We search among 10 point defects in crystals that contain carbon for one with a defect formation energy of 1.205 eV within 0.200 eV, computing one candidate at a time with PBE in Quantum ESPRESSO 7.5.

The table below lists the outward shift of the neighbours of each candidate from earlier calculations.

| candidate | crystal structure | defect | mean outward shift of neighbours (Å) |
|---|---|---|---|
| TiSiC2 | P3m1 | C vacancy (site 8 of 8), cell of 47 atoms | 0.0 |
| Hf4TiCN4 | R3m | N vacancy (site 1 of 4), cell of 29 atoms | 0.1 |
| Ti4CN3 | Cmmm | Ti vacancy (next to 2 C and 4 N), cell of 31 atoms | 0.1 |
| HfTa2NbC3 | R3m | Nb-on-Ta antisite (6-fold site), cell of 28 atoms | 0.0 |
| HfTiCN | R3m | Hf-on-Ti antisite, cell of 28 atoms | 0.0 |
| Al2CS | R3m | Al vacancy (3-fold site), −2% biaxial strain in the (0001) plane, cell of 27 atoms | 0.2 |
| In2CS | R3m | In vacancy (4-fold site), cell of 27 atoms | 0.4 |
| Al6C3N2 | R-3m | Al vacancy (next to 1 C and 3 N), cell of 32 atoms | 0.1 |
| Ti2CN | R-3m | N vacancy, cell of 27 atoms | 0.1 |
| MoSi2C3 | P3m1 | Si-on-C antisite (next to 3 Mo and 1 Si), cell of 24 atoms | 0.3 |

Among point defects in crystals that contain carbon, a larger outward shift of the neighbours mostly goes with a higher defect formation energy, according to earlier results. We use this to pick the next candidate.

We begin with the Al vacancy in Al6C3N2 and find 5.367 eV.

Too high. Next comes the C vacancy in TiSiC2, with a smaller outward shift of the neighbours of 0.0 Å. We obtain 1.194 eV.

This crystal matches the target of 1.205 eV, and the search stops after two runs.